### Screening films with (010) faces for a given ionisation energy

Among 13 films with (010) faces, a crystal with an ionisation energy of 5.75 eV is sought, with a tolerance of 0.04 eV. Each candidate is calculated in turn, using PW91 in GPAW. Structural relaxation preceded these calculations and was done with PBE. The band gap of each candidate is known from earlier calculations. The following table lists these values.

| candidate | crystal structure | film | band gap (eV) |
|---|---|---|---|
| Mg2TeS(010) | Cm | 8.7 Å | 2.35 |
| MgSiN2(010) | Pna2_1 | 16.2 Å | 3.02 |
| K2Au2GeSe4(010) | – | 10 Å, Se at the surface | 1.43 |
| ZnCd3Te2Se2(010) | Cm | 11.1 Å | 1.28 |
| Sb4Te3S3(010) | C2/m | 8.2 Å | 1.25 |
| K6Au6Ge3Se8S4(010) | – | 10 Å, S at the surface | 1.50 |
| Al2GaAs3(010) | – | 12 Å, As at the surface | 1.09 |
| GaInAsP(010) | Cm | 8.3 Å | 1.23 |
| Sc2GeTe2Se2(010) | Imm2 | 8.7 Å | 0.68 |
| Al5Ga5In5As9P6(010) | – | 10 Å, P at the surface | 0.83 |
| K6Au6Ge3Te4Se8(010) | – | 10 Å, Te at the surface | 1.30 |
| Ge2SnTe2S(010) | Cm | 8.4 Å | 0.80 |
| Al2Ga4Sb4AsP(010) | – | 9 Å, P at the surface | 0.66 |

For films with (010) faces, earlier results link band gap and ionisation energy. Those with a larger band gap mostly have a higher ionisation energy. This relation guides the choice. The first candidate is Al2Ga4Sb4AsP(010). Its ionisation energy comes out as 4.75 eV. Being below the target, this calls for a candidate with a larger band gap. Mg2TeS(010), at 2.35 eV, gives 5.81 eV. The result is above the target. The next candidate, K6Au6Ge3Se8S4(010), has a smaller band gap of 1.50 eV and gives 5.07 eV. The search ended after three runs without a match. The results so far and the rule that guided the search place the wanted crystal at a band gap between 1.50 eV and 2.35 eV. None of the untried candidates has a band gap in that interval. The closest result was that of Mg2TeS(010), at 5.81 eV.